## The elastic constant C12 of crystals of space group P4/mmm that contain selenium compared with a target value

Among 9 crystals of space group P4/mmm that contain selenium, the question is which has an elastic constant C12 of 49.3 GPa, within 1.0 GPa. To answer it, candidates are calculated in turn with PET-OMat-S in UPET 0.3.1. For each candidate, the formation energy is already known from previous calculations:

```
candidate   formation energy (eV/atom)
K3BaSe2I                         -1.36
Ba2TaAlSe6                       -1.16
Mg3CdTe3Se                       -0.73
GePbTeSe                         -0.19
K3BaSe2Cl                        -1.55
K3BaSe2Br                        -1.48
Na4SrSe2I2                       -1.29
CdPbSe2                          -0.48
Ba2AlPSe6                        -0.87
```

Within crystals of space group P4/mmm that contain selenium, the elastic constant C12 has mostly been higher where the formation energy is higher, according to earlier results. This rule, limited to crystals of space group P4/mmm that contain selenium, steers the choice of candidates.

1. The first calculation, for Ba2AlPSe6, gives an elastic constant C12 of 31.6 GPa.
2. The result falls short, and the next choice is GePbTeSe, whose formation energy of -0.19 eV/atom is higher. It yields 49.6 GPa.

This is close enough to 49.3 GPa, so this crystal is the answer to the search.